### Finding the strain along [110] under uniaxial stress that gives TaC (rock salt) the wanted density

Task: find the strain along [110] under uniaxial stress at which the density of TaC (rock salt) reaches 14.429 g/cm³, within 0.009 g/cm³. We answer this with r2SCAN calculations in VASP 6.6.1. Pick the setting from this list: -0.8, 0, +0.8 and +1.6 %. Other values cannot be run.

Run 1 is at 0 %. We get 14.373 g/cm³. The value so far is too low. Since stretching a crystal usually lowers its density, we move to -0.8 %. It gives 14.435 g/cm³. We are close enough to 14.429 g/cm³ now, so we stop. In total we made two runs.